Problem: which of 9 crystals that contain sodium has a density of 2.64 g/cm³, within 0.10 g/cm³? The density is calculated with CHGNet 0.3.0 in the chgnet package, one candidate at a time.

The candidates, with their known mean atomic mass:

```
candidate          mean atomic mass (u)
Na2Zn2O3 (P2_1/c)                  32.1
NaBiO3 (R-3)                       56.0
NaFeO2 (R-3m)                      27.7
Na3Y3Se5S (Cm)                     63.6
NaAlO2 (R-3m)                      20.5
NaInO (P4/mmm)                     51.3
NaTaO3 (R3c)                       50.4
NaH (rock salt)                    12.0
Na2RuO3 (C2/m)                     32.5
```

The choice is guided by earlier results for crystals that contain sodium: in these, a higher mean atomic mass mostly comes with a higher density.

First candidate: NaInO, with 4.81 g/cm³. Too high, so a lower mean atomic mass is chosen: NaFeO2, at 27.7 u. Result: 4.19 g/cm³. The value is above the target. The next candidate, NaH, has a lower mean atomic mass of 12.0 u and yields 1.42 g/cm³. Linear estimate: mean atomic mass about 18.9 u. Nearest remaining candidate: NaAlO2, 20.5 u. Result: 3.49 g/cm³. The search ends without a match. From the results so far and the rule that guided the search, the wanted crystal should have a mean atomic mass between 12.0 u and 20.5 u, but none of the untried candidates falls in that interval. The closest result was that of NaAlO2, at 3.49 g/cm³.